The aim is to find the pressure at which the lattice parameter c of GaS (R-3m) reaches 22.988 Å, within 0.080 Å. Calculations with HSE06+D3 in VASP are used to answer this. Because the runs were restricted to 0, 1, 2 and 4 GPa, intermediate settings are not considered here.

The first run, at 4 GPa, gives 22.108 Å. As the result is too low and pressure usually shortens the lattice parameters, the search moves to 2 GPa. That run gives 22.630 Å. From a straight line through the latest two points, the target is expected at about 0.6 GPa. The next run therefore uses 1 GPa, the closest available setting, and yields 23.021 Å. That value is acceptable, and the search is complete.